## Band gap of KLiNb2O6 (C2) tuned by biaxial strain in the (001) plane

Calculations with HSE06@PBE in GPAW 26.7.0 were used to find the biaxial strain in the (001) plane that brought the band gap of KLiNb2O6 (C2) to 5.30 eV, within 0.02 eV. The crystal structures had been relaxed with r2SCAN before these calculations. Only the settings 0, +0.8, +1.6 and +2.4 % were available for runs.

A first calculation at 0 % gave 5.62 eV. The first run had used a setting at one end of the range, and its result was too high. Only settings on one side were left, so +0.8 % came next. It gave 5.57 eV. Still short of the target after a step in the right direction, so the setting was moved on to +2.4 %. Result: 5.31 eV. The search ended here, since the result was inside the tolerance. Total: three runs.